### Finding the share of Cd replaced by Mg at which Cd6Te5Se (Cm) reaches a target formation energy

To find the share of Cd replaced by Mg that gives Cd6Te5Se (Cm) a formation energy of −0.87 eV/atom (within 0.02 eV/atom), I ran a series of PBEsol calculations in VASP 6.6.1. Of all the settings one might want, only 0, 33.3, 50, 83.3 and 100 % can actually be computed.

The first calculation is at 33.3 % and yields −0.55 eV/atom. Too high so far. To see which way the value moves, a second run at 50 % is needed, and it gives −0.64 eV/atom. Fitting a straight line to the last two runs gives roughly 93 %. Taking the nearest available setting, 100 %, the result is −0.88 eV/atom. That counts as a match for the target, and the search is finished after three runs.

The full list of runs, in the order they were carried out, is below.

| share replaced (%) | formation energy (eV/atom) |
|---|---|
| 33.3 | −0.55 |
| 50 | −0.64 |
| 100 | −0.88 |